Which pressure gives AsCl5 (C2/m) an effective electron mass of 0.477 mₑ, within 0.008 mₑ? We answer this with LDA calculations in GPAW 26.7.0. The calculations start from crystal structures that HSE06+D3 has already relaxed. We treat the settings as a discrete list: 0, 0.5, 1, 1.5 and 2 GPa. A run at any value outside this list is not possible.

At 1 GPa, our first run yields 0.532 mₑ. That is too high, and one run does not show which way to go, so we try 0 GPa. It gives 0.626 mₑ. We fit a straight line to the last two runs and read off about 1.59 GPa. The run at 1.5 GPa, nearest to that, gives 0.500 mₑ. A linear estimate from the last two runs points to about 1.77 GPa. We run at 2 GPa, the closest setting we have, and get 0.475 mₑ. This result meets the target within the tolerance, and the search ends.

All runs from the steps above appear below, listed in the order we made them.

| pressure (GPa) | electron mass (mₑ) |
|---|---|
| 1 | 0.532 |
| 0 | 0.626 |
| 1.5 | 0.500 |
| 2 | 0.475 |